To find the biaxial strain in the (100) plane that gives Ce2TeS (P4/mmm) a density of 6.944 g/cm³ within 0.009 g/cm³, I ran PBEsol calculations in VASP 6.6.1. Runs are possible only at -1, -0.5, 0, +0.5 and +1 %.

The first run, at +1 %, gives 6.815 g/cm³. The value so far is too low. Since stretching a crystal usually lowers its density, the next run was +0.5 %, which gave 6.858 g/cm³. Drawing a straight line through the last two results puts the target near -0.50 %. I ran the nearest setting, -0.5 %, and got 6.944 g/cm³. This lies within the tolerance of the target, which ends the search.